This memo records a search for the thickness of a film with (10-10) faces at which Na3P (P6_3/mmc) has a surface energy of 0.650 J/m², within 0.020 J/m², using PET-OMat-S in UPET 0.3.1. The set of permitted settings is 4.3, 8.5, 12.8 and 17.1 Å. Runs outside this set are not possible.

The search starts at 4.3 Å, which gives 0.400 J/m². First run at an extreme setting: value too low. Remaining settings are all on one side. Next run: 8.5 Å, result 0.653 J/m². This satisfies the tolerance, so no further runs are needed. Total: two runs.